Search over 11 crystals that contain nickel. Target Young's modulus: 157.46 GPa within 5.00 GPa. Each candidate is a separate PBE calculation in the unnamed code. The following table gives the volume per atom of each candidate. All values come from earlier calculations.

```json
[
  {"candidate": "NiPtF6 (R-3)", "volume per atom (Å³)": 12.74},
  {"candidate": "LaZnNiSi (Cmmm)", "volume per atom (Å³)": 19.10},
  {"candidate": "BaLaNi2O6 (P4/mmm)", "volume per atom (Å³)": 11.73},
  {"candidate": "NaNiO2 (C2/m)", "volume per atom (Å³)": 10.24},
  {"candidate": "NiCuAgSn (F-43m)", "volume per atom (Å³)": 15.44},
  {"candidate": "Al3Ga3Ni2Pt2 (Pm)", "volume per atom (Å³)": 15.34},
  {"candidate": "Fe2Ni9Pt (P-3m1)", "volume per atom (Å³)": 11.53},
  {"candidate": "La2NiS4 (I4/mmm)", "volume per atom (Å³)": 23.21},
  {"candidate": "Zn4Ni2PdPt (Pmmm)", "volume per atom (Å³)": 13.35},
  {"candidate": "Ni3PtSi3Ge (Pm)", "volume per atom (Å³)": 13.42},
  {"candidate": "AlNiCu2 (F-43m)", "volume per atom (Å³)": 12.09}
]
```

For crystals that contain nickel, earlier results link volume per atom and Young's modulus. A larger volume per atom mostly means a lower Young's modulus. The next candidate is chosen on that basis.

NiCuAgSn is calculated first. It gives 70.83 GPa.

The value is too low, so the search moves to a smaller volume per atom. NaNiO2 has 10.24 Å³, and its result is 159.78 GPa.

This is the crystal that was looked for. The search ends here.